The task is to find the share of Ti replaced by Nb at which TiB2 (P6/mmm) has a transverse speed of sound of 6.913 km/s, to within 0.100 km/s. The calculations use PBEsol in Quantum ESPRESSO. The runs were limited to 0, 33.3, 66.7 and 100 %, and any answer has to be chosen from among these settings.

A first calculation at 0 % yields 7.681 km/s.

The search began at one boundary of the settings, where the value proved too high. Moving to the only side left, it tries 33.3 % and finds 6.845 km/s. This is close enough to 6.913 km/s to stop, after two runs in total.